For AlGa2InP4 (Cm), we look for the thickness of a film with (010) faces that brings the ionisation energy to 5.678 eV, to within 0.010 eV, using PBE calculations in Quantum ESPRESSO 7.5. Runs can be done only at 4, 5.9, 7.9 and 9.9 Å, and at no other settings.

We start at 9.9 Å, which gives 5.401 eV. Run one used an extreme setting, and its value was too low. That leaves settings on one side only, and 7.9 Å comes next, giving 5.458 eV.

Right direction, but still short of the target. The next run is further along, at 4 Å, and gives 5.671 eV. That is within tolerance of the target, so the search stops here after three runs.